A crystal with an estimated Vickers hardness of 6.13 GPa, within 0.20 GPa, is sought among 13 crystals that contain silicon. One candidate at a time is calculated with PET-OMAD-S in UPET 0.3.1. The table below gives the mean nearest-neighbour distance of each candidate. All values come from earlier calculations.

| candidate | mean nearest-neighbour distance (Å) |
|---|---|
| SiGe11 (Cm) | 2.44 |
| Si7Ge3Sn4 (R3m) | 2.47 |
| Si3Sn5 (P-43m) | 2.64 |
| Si7Ge3 (R3m) | 2.37 |
| Si7Ge (P3m1) | 2.36 |
| Si9C (Imm2) | 2.17 |
| Si5GeSn2 (P1) | 2.41 |
| Si3Ge5Sn2 (Cm) | 2.45 |
| SiSn (wurtzite) | 2.59 |
| SiGe9 (Cm) | 2.43 |
| Si11Sn (Cm) | 2.36 |
| Si4GeSn3 (P-43m) | 2.50 |
| Si5CN8 (F-43m) | 1.72 |

The choice of candidates is guided by earlier results for crystals that contain silicon. In these, the estimated Vickers hardness is mostly lower when the mean nearest-neighbour distance is larger.

Candidate 1 is Si7Ge3. Its estimated Vickers hardness is 7.03 GPa.

Since the value is too high, SiGe9 is taken next for its larger mean nearest-neighbour distance of 2.43 Å. The result is 6.17 GPa.

The crystal therefore meets the target. No further candidates were examined.